Which of 8 crystals of space group R32 that contain oxygen has a formation energy of -3.3862 eV/atom, within 0.0200 eV/atom? The formation energy is calculated with SCAN in VASP, one candidate at a time. The table below collects the volume per atom for every candidate, as found in earlier calculations.

```json
[
  {"candidate": "LuYAl2O6", "volume per atom (Å³)": 9.9},
  {"candidate": "YAlO3", "volume per atom (Å³)": 11.3},
  {"candidate": "ZrAl2PbO6", "volume per atom (Å³)": 10.3},
  {"candidate": "SiO2", "volume per atom (Å³)": 15.9},
  {"candidate": "CaZrAl2O6", "volume per atom (Å³)": 9.8},
  {"candidate": "Mg3Zn3Se4O2", "volume per atom (Å³)": 19.4},
  {"candidate": "BaZrAl2O6", "volume per atom (Å³)": 10.8},
  {"candidate": "SrZrAl2O6", "volume per atom (Å³)": 10.2}
]
```

Among crystals of space group R32 that contain oxygen, a larger volume per atom has mostly gone with a higher formation energy in earlier results. The search uses this to pick candidates.

Candidate 1 is ZrAl2PbO6. The calculation gives -2.9006 eV/atom. Since the value lies above the target, we take CaZrAl2O6, whose volume per atom is smaller at 9.8 Å³. Its result is -3.4551 eV/atom. Since the value lies below the target, we take SrZrAl2O6, whose volume per atom is larger at 10.2 Å³. Its result is -3.3907 eV/atom. So this crystal meets the target -3.3862 eV/atom, and no further candidates need to be checked.